### Screening crystals of space group Pnma that contain arsenic for a target formation energy

Among 13 crystals of space group Pnma that contain arsenic, the aim is to find one with a formation energy of -0.963 eV/atom, within 0.050 eV/atom. The formation energy is calculated with PBE+U in VASP 6.6.1, one candidate at a time. The table below lists the volume per atom for each candidate. These values come from earlier calculations.

| candidate | volume per atom (Å³) |
|---|---|
| RbMnAsO4 | 20.3 |
| NaMnAsO4 | 13.4 |
| LiFeAsO4 | 11.7 |
| MnCuAsO4 | 12.9 |
| LiEuAs | 22.9 |
| GdAuAs | 21.7 |
| Ca2GdGaAs3 | 25.1 |
| MnAsO4F | 13.1 |
| Gd2RhAs3 | 22.5 |
| LiNiAsO4 | 11.0 |
| Eu3TlAs3 | 29.7 |
| EuRhAs2 | 21.8 |
| CrAsO4 | 11.9 |

Earlier results for crystals of space group Pnma that contain arsenic show that a larger volume per atom mostly goes with a higher formation energy. This trend guides the choice of candidates. First, NaMnAsO4 is examined. Its formation energy is -2.031 eV/atom. The value falls short of the target, so the search moves to a larger volume per atom. The next candidate, Ca2GdGaAs3, has 25.1 Å³. It yields -0.976 eV/atom. This is the crystal that was looked for. No further candidate needs to be examined.